We look for the biaxial strain in the (001) plane that brings the in-plane stress of NiAuSn8 (C222) to −2.503 GPa, with a tolerance of 0.300 GPa. Each run uses r2SCAN in the unnamed plane-wave code. For this task, you pick your runs from -2, -1, +1 and +2 % and from nothing else.

The search begins at −1 %, which gives −1.512 GPa.

So far the result is too high. We know that more stretching needs more tensile stress. This tells us which side to search, and the next run uses −2 %, which gives −3.198 GPa.

None of the available settings works. The results for −2 % and −1 % enclose the target of −2.503 GPa, and both lie outside the tolerance. Of the two, −2 % comes closest with −3.198 GPa. A linear estimate places the target at about −1.6 %.